# A crystal with a set band gap among crystals that contain silicon

Search among 9 crystals that contain silicon for a band gap of 2.40 eV within 0.10 eV, calculating one candidate at a time with PBE in the unnamed code.

From earlier calculations, the candidates have the following mean nearest-neighbour distances.

```
candidate   structure  mean nearest-neighbour distance (Å)
FePtSi4          R-3m                                 2.33
La2Si3N4O3    P-42_1m                                 1.83
Si3SnO8          P2/m                                 1.83
HfSi2N4            Pm                                 1.80
Si7C             Pmm2                                 2.15
Si9Ge3N16          P1                                 1.75
Zr3Ru2WSi3       Amm2                                 2.59
Si2Ge3SnN8       R-3m                                 1.89
SnSiO4        P-42_1m                                 1.85
```

Earlier results for crystals that contain silicon show that those with a larger mean nearest-neighbour distance mostly have a smaller band gap. This guides the choice.

1. Si7C first: 0.00 eV.
2. The result is too low, so HfSi2N4 follows, its mean nearest-neighbour distance smaller at 1.80 Å. Result 2.46 eV.

This is the crystal sought, found after two runs.